### Target mean nearest-neighbour distance: a search among crystals that contain phosphorus

Target: a mean nearest-neighbour distance of 1.6482 Å, within 0.0300 Å, among 10 crystals that contain phosphorus. Candidates are calculated sequentially with PET-OMAD-S+D3(BJ) in UPET.

The candidates, with their known values of mean atomic mass, are as follows.

```
candidate   structure  mean atomic mass (u)
P2O3            Fd-3m                    22
B4PN3            R-3m                    15
Ga5AsP4           R3m                    55
AlInAsP            Pm                    62
ZnSiAsP    I2_12_12_1                    50
Al2GaP2N         P3m1                    33
GaInP2          I-42d                    62
B4Sb3P          P-43m                    55
AlGa3As3P        Amm2                    61
GaBPN             R3m                    31
```

Earlier results for crystals that contain phosphorus show that those with a higher mean atomic mass mostly have a larger mean nearest-neighbour distance, and this guides the choice of the next candidate.

For the first candidate, B4Sb3P, the result is 2.0801 Å. The result lies above the target. We therefore move to a lower mean atomic mass and try Al2GaP2N (33 u), which gives 2.1229 Å. The rule of thumb fails for Al2GaP2N, whose result lies further from the target. The mean atomic mass alone does not decide the outcome, and the search carries on. As the value exceeds the target, a crystal with a lower mean atomic mass is chosen next. This is B4PN3, at 15 u, and the result is 1.5083 Å. From the last two results, a linear estimate places the target at about 19 u in mean atomic mass. Among those left, P2O3 is nearest, with 22 u, and returns 1.6647 Å. The value is close enough to 1.6482 Å, so this is the crystal required.